The task is to determine the biaxial strain in the (001) plane that brings the maximum zone-centre phonon frequency without LO shift of GaAlSb2 (P-4m2) to 325.8 cm⁻¹ within 0.6 cm⁻¹. All runs use PET-OMAD-S in UPET. Calculations can be carried out for -3, -2, -1 and 0 % only, and at no other setting.

A first calculation at 0 % returns 322.4 cm⁻¹. The extreme setting used first gave a value below the target, so the search continues on one side only, with −2 %. The result is 329.6 cm⁻¹.

Drawing a straight line through the last two points puts the target near −0.9 %. The run at −1 %, the closest available setting, gives 325.7 cm⁻¹. This is within tolerance of the target, and the search ends.